Screening crystals that contain lanthanum by effective electron mass

This search goes through 10 crystals that contain lanthanum to find one whose effective electron mass is 1.32 mₑ, within 0.05 mₑ. Candidates are run one at a time with PBE in FLEUR. The geometries used here come from an earlier relaxation with PBEsol.

Earlier calculations have already provided the minimum direct gap of these candidates. They are listed here.

```
candidate                  minimum direct gap (eV)
LaMg2Te3F (P-6m2)                              1.4
BaLaAlO4 (I4mm)                                2.9
LaLuAl2O6 (R32)                                5.0
LaGaO3 (cubic perovskite)                      3.7
KLaHf2O6 (Fm-3m)                               2.8
La2TeO2 (I4/mmm)                               2.2
LaYAl2O6 (R32)                                 4.6
SrLa2SnO6 (P2_1/c)                             1.9
La2ScAlO6 (Fm-3m)                              3.3
LaLuO3 (I4/mcm)                                2.3
```

To choose the next candidate, the workflow relies on earlier results for crystals that contain lanthanum: in these, a larger minimum direct gap mostly comes with a larger effective electron mass. Our first calculation, for LaGaO3, gives an effective electron mass of 0.62 mₑ. The result is below the target. We move to a crystal with a larger minimum direct gap, LaYAl2O6 at 4.6 eV, and obtain 1.31 mₑ. This is the crystal the search was looking for.